At which pressure does the mean nearest-neighbour distance of Al5AuW2 (P4/mmm) reach 2.73 Å, within 0.01 Å? We answer this with PET-OMAD-S calculations in UPET 0.3.1. The accessible settings are restricted to 0, 5, 10 and 15 GPa.

At 15 GPa, the result is 2.66 Å. The current value is too low, and pressure usually brings the atoms closer together. The search therefore moves to 10 GPa, with 2.68 Å. Linear estimation puts the target at about −2.5 GPa. The nearest setting available is 0 GPa, giving 2.73 Å. This is within tolerance, and the search ends.